## Reaching a target band gap in Mg2ZnCl6 (C2/m) by adjusting the biaxial strain in the (100) plane

This section asks what biaxial strain in the (100) plane brings the band gap of Mg2ZnCl6 (C2/m) to 6.132 eV. A tolerance of 0.005 eV applies, and the calculations use HSE06@PBE in GPAW 26.7.0. Before these calculations, all structures had been relaxed with PBE+D3(BJ). The accessible settings are limited to -1, 0, +1 and +2 %.

At 0 %, the first calculation gives 6.102 eV. The target lies above this value. A second run at +1 % is needed to see which way the value moves. It returns 6.068 eV. Drawing a straight line through the two latest points places the target near -0.9 %. The run is made at -1 %, the nearest available setting, and gives 6.133 eV. With this value the target is reached within the tolerance. The search is complete.